Task: find the biaxial strain in the (010) plane that gives NbW2Mo (Cmm2) a volume per atom of 15.82 Å³, within 0.03 Å³. The answer comes from PBEsol calculations done in VASP 6.6.1. The search is limited to the settings -3, -2, -1 and 0 %, since runs are possible there and nowhere else.

A first run at -2 % gives 15.63 Å³. So far the result is too low. It is known that stretching a crystal usually gives it more volume. This points to -1 % as the next setting, which gives 15.82 Å³. This is within the tolerance. The search is complete.